We run VASP 6.6.1 with r2SCAN at several values of the strain along [001] under uniaxial stress until the minimum direct gap of Ba2ZrTiO6 (P4/mmm) lies within 0.006 eV of 2.742 eV. We restrict the calculations to the settings -1, 0, +1 and +2 %, since the setup admits no others.

The first run, at 0 %, gives 2.784 eV. This is too high, and one run does not show which way to go, so we make a second run at −1 %. It gives 2.824 eV.

The last two runs define a line that meets the target at roughly +1.0 %. We take the nearest setting, +1 %, and get 2.742 eV. With this result inside the tolerance around the target of 2.742 eV, the search concludes after three runs.